**In3AsP2 (Cm): setting the density by share of In replaced by Al**

The task is to find the share of In replaced by Al at which the density of In3AsP2 (Cm) reaches 4.477 g/cm³, within 0.100 g/cm³. We answer this with PBEsol calculations in VASP 6.6.1. Runs can only be done at the following settings: 0, 33.3, 50, 83.3 and 100 %.

At 100 %, our first calculation gives 2.837 g/cm³. The first run used the setting at one end of the range, and its result was too low. That leaves only the settings on one side, so the next run uses 50 %, which gives 4.101 g/cm³. A straight line through the last two runs reaches the target at about 35 %. The nearest setting available is 33.3 %, which gives 4.450 g/cm³. That falls within the tolerance, so the search is finished.